At which biaxial strain in the (001) plane does CoAuSe4 (P2_1/c) reach a strain normal to the plane of 1.922 %, within 0.200 %? This is determined by calculations with PBE in VASP 6.6.1. Calculations are available only at -2, -1, +1 and +2 %.

The first run, at +2 %, gives −1.449 %. +1 % is chosen next. The value so far is too low, and a crystal that is stretched in a plane usually gets thinner across it. The run with +1 % gives −0.774 %. A straight line through the last two runs reaches the target at about −3.0 %. The nearest available setting is −2 %, which gives 1.855 %. That lies within the tolerance, so no further runs are made.